The question addressed is at which share of Se replaced by Te the lattice parameter b of Zn3HgSe4 (Cm) comes to 4.081 Å, within 0.010 Å. It is answered with Stillinger-Weber calculations in LAMMPS. The available settings are limited to 0, 25, 50, 75 and 100 %.

The search is started at 100 %, where 4.373 Å is obtained. The first run was made at one end of the available settings, and its value was too high. Only settings on one side remain, so 50 % was run next. It gave 4.177 Å. A straight line through the last two runs reaches the target at about 26 %. The nearest available setting, 25 %, gives 4.150 Å. The last step went the right way but not far enough, so 0 %, further on, is run next. It gives 4.077 Å. This is within the tolerance, and the search ends after four runs.

The runs are summarized in the following table in order of execution.

| share replaced (%) | b (Å) |
|---|---|
| 100 | 4.373 |
| 50 | 4.177 |
| 25 | 4.150 |
| 0 | 4.077 |